## Data on KLaSn2O6 (P4/mmm): strain along [001] under uniaxial stress and the resulting minimum direct gap

This section records a search for the strain along [001] under uniaxial stress that brings the minimum direct gap of KLaSn2O6 (P4/mmm) to 2.090 eV, with a tolerance of 0.020 eV. All runs use PBEsol in GPAW. Calculations are available only at the following settings: -2, -1, 0, +1 and +2 %.

A first calculation at +1 % gives 1.920 eV.

The value is too low. As a single run gives no direction, a second is made at 0 %, giving 2.001 eV.

A linear estimate from the last two runs puts the target at about −1.1 %. The closest setting available is −1 %, and it gives 2.085 eV.

The result agrees with the target of 2.090 eV within the tolerance, so the search stops here.

The complete record of these runs follows, arranged in the order in which they were performed.

\begin{tabular}{lr}
\hline
strain (\%) & minimum direct gap (eV) \\
\hline
1 & 1.920 \\
0 & 2.001 \\
-1 & 2.085 \\
\hline
\end{tabular}